**Tuning the in-plane stress of Cu2AgAu (Pmm2) by biaxial strain in the (001) plane**

Task: find the biaxial strain in the (001) plane at which the in-plane stress of Cu2AgAu (Pmm2) reaches 0.74 GPa, within 0.20 GPa. Calculations with EAM in LAMMPS 22 Jul 2025 answer this. Runs are possible only at -1, -0.5, +0.5 and +1 %.

The first run, at +1 %, gives 1.55 GPa. So far the result is too high, and more stretching needs more tensile stress. That points to -0.5 %, which gives -0.81 GPa.

From the last two runs, a linear estimate gives roughly +0.49 %. +0.5 % is the nearest setting on offer, and it yields 0.79 GPa. Close enough to 0.74 GPa. The search stops after three runs.